## Finding the biaxial strain in the (010) plane at which Cs2Pb2Br5Cl (Fmm2) reaches a target band gap

Here is how I found the biaxial strain in the (010) plane at which Cs2Pb2Br5Cl (Fmm2) has a band gap of 1.72 eV, to within 0.01 eV. All runs were done with rev-vdW-DF2 in VASP. I should add that the structures used here had already been relaxed with PBEsol. Runs are possible only at -2.4, -1.6, -0.8 and 0 %, so that is the set of settings to choose from.

The first setting was 0 %, with a result of 1.77 eV. Since the starting run sat at the extreme end of the range and its result was already too high, the search could only move the other way. I tried -1.6 % next and got 1.67 eV. A linear estimate from the last two runs gives roughly -0.80 %, and since -0.8 % is the nearest available setting, I ran that and obtained 1.72 eV. Since this lies within the tolerance, the search was complete after three runs.